The task is to find the pressure that brings the mean nearest-neighbour distance of ReMoS4 (P2_1/m) to 2.386 Å, within 0.001 Å. Each run uses rev-vdW-DF2 in CP2K. Runs are possible at 0, 2, 4 and 8 GPa only.

The initial setting is 0 GPa, and the result is 2.393 Å. The value so far is too high. Since pressure usually brings the atoms closer together, the search moves to 2 GPa, which gives 2.388 Å. The last step moved the right way but not far enough, so the next run goes further, to 4 GPa. It gives 2.383 Å. Between the neighbouring settings 2 GPa and 4 GPa the result passes 2.386 Å, yet neither setting reaches the tolerance. The search reports 2 GPa as the closest, with 2.388 Å, and estimates from a straight line that the target lies at about 2.8 GPa.

The runs above are summarized in the next table, in the order in which they took place.

```
pressure (GPa)	mean nearest-neighbour distance (Å)
0	2.393
2	2.388
4	2.383
```